Searching crystals that contain lanthanum for a crystal with a given density of states near the Fermi level

For 11 crystals that contain lanthanum, the density of states near the Fermi level is calculated with SCAN in VASP, candidate by candidate, until one reaches 0.66 states/eV per atom within 0.02 states/eV per atom. The table below collects the mean nearest-neighbour distance of all candidates, as obtained in earlier calculations.

| candidate | structure | mean nearest-neighbour distance (Å) |
|---|---|---|
| LaO | rock salt | 2.5657 |
| LaMg2 | cubic Laves | 3.2707 |
| LaAl2 | cubic Laves | 3.0366 |
| LaS | rock salt | 2.9375 |
| LaPd3 | Cu3Au type | 2.9606 |
| Li3La | P4/mmm | 3.2077 |
| NaLaTa2O6 | Fm-3m | 2.1616 |
| LaCo2Ge2 | I4/mmm | 2.4904 |
| La3TlC | Pm-3m | 2.8270 |
| LaTiAl2O6 | P-3m1 | 1.9214 |
| LaSe | rock salt | 3.0475 |

Earlier results for crystals that contain lanthanum show that those with a larger mean nearest-neighbour distance mostly have a higher density of states near the Fermi level. The search uses this to choose the next candidate. The search starts with LaTiAl2O6, which gives 0.32 states/eV per atom. Since the value is below the target, a crystal with a larger mean nearest-neighbour distance is chosen next. This is LaO, at 2.5657 Å, and it gives 0.48 states/eV per atom. Too low. The next candidate, LaS, has a larger mean nearest-neighbour distance of 2.9375 Å and gives 0.53 states/eV per atom. With the value too low, LaSe follows, with a larger mean nearest-neighbour distance of 3.0475 Å. It yields 0.58 states/eV per atom. Drawing a straight line through the last two results places the target near a mean nearest-neighbour distance of 3.2235 Å. Next is Li3La (3.2077 Å), which gives 1.43 states/eV per atom. The search ends without a match. Based on the results so far and the rule that guided the search, the wanted crystal should have a mean nearest-neighbour distance between 3.0475 Å and 3.2077 Å, but none of the untried candidates falls in this range. The closest result came from LaSe, with 0.58 states/eV per atom.